Aim: find which of 12 crystals of space group P-42m has a maximum zone-centre phonon frequency without LO shift of 202.1 cm⁻¹, within 20.0 cm⁻¹. The maximum zone-centre phonon frequency without LO shift is calculated with PBEsol in VASP, one candidate at a time.

Earlier calculations give the volume per atom of each candidate. The table lists them.

| candidate | volume per atom (Å³) |
|---|---|
| Al2GaInP4 | 21.50 |
| Mg3Cd3Sb4 | 29.41 |
| Al2GaInN4 | 11.83 |
| YAl2InN4 | 13.29 |
| ZrHf3S8 | 19.72 |
| ZrHf3Se8 | 22.98 |
| ZnGa2S4 | 20.18 |
| Zn4Te2SeS | 24.23 |
| HfSn3O8 | 11.26 |
| ZrHf3O8 | 10.87 |
| Ga4SbAs2P | 23.40 |
| In2CdSe4 | 28.28 |

Guide for the search: in earlier results for crystals of space group P-42m, the maximum zone-centre phonon frequency without LO shift is mostly lower where the volume per atom is larger.

First candidate: ZrHf3S8. Its maximum zone-centre phonon frequency without LO shift comes out at 386.1 cm⁻¹. The last result is too high, so the search moves to a larger volume per atom. Zn4Te2SeS (24.23 Å³) gives 269.7 cm⁻¹. A straight line through the last two results puts the target at a volume per atom of about 26.85 Å³. Of the candidates left, In2CdSe4 comes nearest with 28.28 Å³, and it gives 209.7 cm⁻¹. This crystal meets the target. The search is complete.